Matching a prescribed band gap within crystals that contain oxygen

Which of 14 crystals that contain oxygen has a band gap of 3.464 eV, to within 0.100 eV? The band gap is obtained candidate by candidate from PBE calculations in CP2K. Each candidate's formation energy has been determined in earlier calculations. The values are as follows.

```
candidate            formation energy (eV/atom)
YTi2NbO8 (I-4)                            -3.01
Li2TiO3 (C2/m)                            -2.42
ZrHfTa2O8 (P-4m2)                         -2.91
TaNiO4 (Cmmm)                             -1.94
CsTeSeO6 (Imma)                           -0.72
Sr7CaHf8O24 (Pm-3m)                       -3.41
NaAgO (R3m)                               -0.52
ScGaIn2O6 (R-3)                           -2.05
SrMnFeSbO6 (R3)                           -1.73
MgHfO3 (Cmcm)                             -3.07
P2Te2O (P4/nmm)                            0.10
CsAgO (I4/mmm)                            -0.75
Lu4PClO4 (C2/m)                           -2.87
Ba4Cu2Se3O3 (Cm)                          -1.55
```

Earlier results for crystals that contain oxygen show that those with a higher formation energy mostly have a smaller band gap. This trend guides the choice of candidates. The initial calculation, for P2Te2O, yields 0.000 eV. This is too low, so a crystal with a lower formation energy is taken next: Lu4PClO4, whose formation energy is -2.87 eV/atom. It gives 0.562 eV. As the result falls short of the target, the next candidate has a lower formation energy. This is Sr7CaHf8O24, at -3.41 eV/atom, which gives 3.736 eV. By a linear estimate, the target corresponds to a formation energy of about -3.36 eV/atom. MgHfO3, whose formation energy of -3.07 eV/atom is nearest among the remaining candidates, yields 3.055 eV. The search ended without a match. The results so far and the rule that guided the search place the wanted crystal at a formation energy between -3.41 eV/atom and -3.07 eV/atom, but none of the untried candidates lies in that range. The closest result was that of Sr7CaHf8O24, at 3.736 eV.